Matching a target density within crystals that contain bismuth

Goal: among 8 crystals that contain bismuth, find one whose density is 11.616 g/cm³, allowing 0.100 g/cm³ either way. We run revPBE+D3(BJ) in VASP 6.6.1 for one candidate at a time.

We already have the mean atomic mass for each candidate, so we list it here:

```
candidate          mean atomic mass (u)
SnPbBi2 (R3m)                    185.97
KBiO2 (R-3m)                      70.02
In2Ag3BiO6 (C2/m)                 71.52
AlInBiP (Pmm2)                    95.44
TlBi (CsCl type)                 206.68
RbBiO2 (R-3m)                     81.61
LiBiO2 (R-3m)                     61.98
Bi2TeSe (P3m1)                   156.13
```

Earlier results for crystals that contain bismuth show that those with a higher mean atomic mass mostly have a higher density. We use that to pick the next candidate. Our first calculation is for LiBiO2. The result is 7.884 g/cm³. Since that falls short, we go for a higher mean atomic mass. SnPbBi2, with a mean atomic mass of 185.97 u, gives 9.718 g/cm³. Too low, so the next candidate should have a higher mean atomic mass. We take TlBi (206.68 u) and get 11.639 g/cm³. This crystal meets the target of 11.616 g/cm³ within the tolerance, and the search ends.